## Volume per atom among crystals of the CsCl type

We have 10 crystals of the CsCl type. We want one whose volume per atom is 13.30 Å³, give or take 0.60 Å³. Candidates are calculated one by one with PBE+D4 in VASP 6.6.1.

For each candidate we already have the mean atomic mass:

| candidate | mean atomic mass (u) |
|---|---|
| SnTe | 123 |
| ZnAu | 131 |
| AlFe | 41 |
| InPd | 111 |
| AlNi | 43 |
| GaF | 44 |
| BiS | 121 |
| CuO | 40 |
| PbTe | 167 |
| PbS | 120 |

We use a rule from earlier results for crystals of the CsCl type. A higher mean atomic mass usually comes with a larger volume per atom. This guides the choice. The first candidate is InPd. Its volume per atom comes out at 17.45 Å³. The result is above the target. We move to GaF, with a lower mean atomic mass of 44 u. Its result is 15.15 Å³. Too high. The next candidate should have a lower mean atomic mass. We take CuO (40 u), which gives 8.94 Å³. A higher mean atomic mass should bring the value up. So we try AlNi, at 43 u. The result is 11.70 Å³. After four runs, the search stops without finding the crystal. The results and the guiding rule point to a mean atomic mass between 43 u and 44 u. No candidate left untried lies in that interval. The nearest was AlNi, with 11.70 Å³.